The aim of this series is to determine at which biaxial strain in the (001) plane the mean nearest-neighbour distance of TaMo5N6 (C2/m) reaches 2.1635 Å, within 0.0009 Å. Calculations with LDA in Quantum ESPRESSO are used to answer this. Calculations can be carried out only at the following settings: 0, +1, +2 and +3 %.

The initial run was made at 0 % and produced 2.1461 Å. It is established that stretching a crystal usually moves its atoms apart. Given that the value so far is too low, the next setting to examine is +2 %, and its result is 2.1582 Å.

On a straight-line estimate through the last two results, the target lies at about +2.9 %. The next run was therefore made at +3 %, the nearest possible setting, and gave 2.1640 Å. The tolerance is met, and the search is accordingly closed.